## Selection of point defects in crystals that contain carbon by change in volume per atom

The target is a change in volume per atom of 8.03 %, with a tolerance of 0.40 %. The candidates are 9 point defects in crystals that contain carbon. The change in volume per atom comes from GFN1-xTB calculations in tblite 0.8.0, one crystal at a time. Earlier calculations give the distance to the site's neighbours of each candidate. They are listed below.

```
candidate  crystal structure                                                              defect  mean distance to neighbours (Å)
Si7SnC8                F-43m                                                            12.5% As                            2.301
Ti4C3N                 Pm-3m                                           F-doped, cell of 32 atoms                            2.258
GeC              zinc blende                                                             12.5% P                            2.320
Ti7CN6                  R-3m                                                             16.7% O                            2.170
Ti4CN                   Cmmm                                           W-doped, cell of 24 atoms                            2.118
Ti6CN5                  C2/m                                           O-doped, cell of 24 atoms                            2.153
Ti4WC5                  R-3m                                                                5% S                            2.274
Si4SnC5                  R3m                                          As-doped, cell of 30 atoms                            2.274
SiC7                   P-42m  H-doped, +0.8% biaxial strain in the (001) plane, cell of 32 atoms                            1.711
```

Within point defects in crystals that contain carbon, the change in volume per atom is mostly larger where the distance to the site's neighbours is larger. Earlier results show this trend. It guides which candidate comes next.

1. F-doped Ti4C3N is calculated first. It gives 1.11 %.
2. The value falls short. Moving to a larger distance to the site's neighbours, the next candidate is GeC with 12.5% P (2.320 Å). It gives 9.99 %.
3. Linear estimate from the last two results: distance to the site's neighbours of about 2.306 Å. Nearest remaining candidate: Si7SnC8 with 12.5% As, at 2.301 Å. Result: 8.17 %.

The crystal meets the target. No further candidates are needed.